# Using the pressure to reach a given Grüneisen parameter for BP (wurtzite)

For BP (wurtzite), which pressure gives a Grüneisen parameter of 0.60, to within 0.01? Calculations with PBEsol, run in VASP, will tell us. Calculations are possible at 0, 4, 8 and 16 GPa, but not at any setting in between.

Starting at 0 GPa, we obtain 0.67.

At the extreme setting the value is too high. With no setting further out to try, the search has to continue on the opposite side, and 8 GPa is the next candidate. Its result is 0.60.

This result is close enough to the target, so no further runs are needed.